Search over share of N replaced by C for a target lattice parameter b in Zr3HfN4 (I4/mmm)

We looked for the share of N replaced by C at which Zr3HfN4 (I4/mmm) has a lattice parameter b of 6.541 Å, to within 0.007 Å, using PET-MAD-S 1.6 in UPET 0.3.1. Only the settings 0, 37.5, 50, 75 and 100 % were available for the runs.

Starting at 50 %, we obtained 6.557 Å. Too high. With only one point the direction was unclear, so we ran a second calculation at 75 %, which gave 6.603 Å. Drawing a straight line through the last two results put the target near 41 %. The closest setting we could use was 37.5 %. It gave 6.539 Å. It lay within the tolerance, and the search stopped there.